At which biaxial strain in the (0001) plane does the in-plane stress of BeO (wurtzite) reach 7.2 GPa, within 0.7 GPa? Calculations with PBE in SIESTA 5.4.2 answer this. The available settings are -1, -0.5, +0.5 and +1 %, and no others.

The calculation at -0.5 % comes first. It gives -4.8 GPa. The current value is too low. Physics tells us that more stretching needs more tensile stress. This points to +0.5 %, which gives 5.1 GPa. This moved toward the target, but not far enough. The next run is at +1 %. It gives 6.8 GPa. This is within the tolerance of the target value. We stop here after three runs.